Determination of the strain along [100] under uniaxial stress yielding a specified minimum direct gap for GaInSeS (Pm)

Calculations with LDA in CP2K 2026.2 were used to find the strain along [100] under uniaxial stress at which GaInSeS (Pm) attains a minimum direct gap of 0.40 eV, within 0.01 eV. The structures used had been relaxed beforehand with PBE+D3(BJ). No settings other than -0.75, 0, +0.75 and +1.5 % can be used in the calculations.

The calculation at 0 %, the first of the series, gave 0.45 eV.
As the value was too high and the direction of change was not yet known, a second run was made at -0.75 %. It gave 0.50 eV.
A straight line through the last two runs reaches the target at about +0.75 %. The nearest available setting, +0.75 %, gave 0.40 eV.
With this, the target was reached to within the tolerance after three runs in total.